The search seeks, among 9 crystals that contain sulfur, one with a minimum direct gap of 1.4 eV to within 0.1 eV, calculating each candidate in turn with rev-vdW-DF2 in Quantum ESPRESSO 7.5. The crystal structures were relaxed beforehand with PBEsol. The table lists the known mean atomic mass of every candidate.

\begin{tabular}{lrr}
\hline
candidate & structure & mean atomic mass (u) \\
\hline
ZnCd3S4 & Cm & 66.4 \\
Al4SeS3 & Pm & 35.4 \\
Pb5Te2Se2S & Imm2 & 148.1 \\
In4SeS3 & Pm & 79.3 \\
Mg3PbS4 & R3m & 51.0 \\
Ga4SeS3 & Pm & 56.8 \\
Rb2S & antifluorite & 67.7 \\
Zn2SeS & P3m1 & 60.4 \\
ZnS & wurtzite & 48.7 \\
\hline
\end{tabular}

The choice is guided by earlier results for crystals that contain sulfur, in which the minimum direct gap is mostly smaller where the mean atomic mass is higher.

Starting with Al4SeS3, the result is 1.9 eV.

To lower the result, Zn2SeS, with a higher mean atomic mass of 60.4 u, is calculated next: 1.4 eV.

It is thus the crystal sought, found after two runs.